Crystals with the rock-salt structure screened for a target elastic constant C44

This entry records the search for a crystal, among 13 crystals with the rock-salt structure, with an elastic constant C44 of 47.4 GPa, within 5.0 GPa. The elastic constant C44 is calculated with PET-MAD-S 1.6 in UPET, one candidate at a time.

Earlier calculations provide the mean nearest-neighbour distance for every candidate, as given in the following table.

\begin{tabular}{lr}
\hline
candidate & mean nearest-neighbour distance (Å) \\
\hline
YN & 2.454 \\
LaN & 2.617 \\
MgS & 2.604 \\
YTe & 3.077 \\
LiH & 2.001 \\
LiI & 2.994 \\
AlP & 2.529 \\
GaSe & 2.730 \\
InC & 2.393 \\
ZrC & 2.362 \\
VN & 2.053 \\
GeC & 2.168 \\
SnC & 2.373 \\
\hline
\end{tabular}

Previous results for crystals with the rock-salt structure suggest that the elastic constant C44 is mostly lower when the mean nearest-neighbour distance is larger, and the candidates are chosen accordingly.

Calculated first, YTe gives an elastic constant C44 of 3.5 GPa.

With the value too low, GaSe is chosen next for its smaller mean nearest-neighbour distance of 2.730 Å. The calculation returns 26.8 GPa.

A linear estimate from the two most recent results places the target near a mean nearest-neighbour distance of 2.423 Å. The closest remaining candidate is InC (2.393 Å), which yields 50.6 GPa.

This lies within the tolerance around the target of 47.4 GPa, so this crystal is the one sought. The search required three runs.